**Searching among crystals that contain gallium for a given mean nearest-neighbour distance**

Task: among 11 crystals that contain gallium, find one with a mean nearest-neighbour distance of 2.3876 Å ± 0.0090 Å. Each candidate is calculated separately with PBEsol in VASP.

The table gives the known mean atomic mass of every candidate.

| candidate | structure | mean atomic mass (u) |
|---|---|---|
| AlGa3SbAs2P | Pm | 67.34 |
| Ga2In3P5 | Imm2 | 63.88 |
| Al5GaSb4P2 | Cm | 62.80 |
| Ga2In4Sb3As3 | Cm | 99.06 |
| Ga2Sb3As2P3 | R3m | 74.75 |
| Ga2InSb3 | Cmc2_1 | 103.26 |
| AlGa7As5P3 | Cm | 61.41 |
| Ga2Cu2Te3S | C2 | 85.17 |
| AlGa3As3P | R3m | 61.49 |
| Sc3AlGaN5 | I4mm | 30.16 |
| AlGa2InSb2As2 | Pm | 84.33 |

In earlier results for crystals that contain gallium, mean atomic masses and mean nearest-neighbour distances mostly rise together: a higher mean atomic mass, a larger mean nearest-neighbour distance. The selection follows this trend. First run: Ga2In3P5, giving 2.4155 Å. Above the target. Next is AlGa7As5P3, whose mean atomic mass is lower at 61.41 u, with a result of 2.3931 Å. This crystal is the one sought, and the search ends here.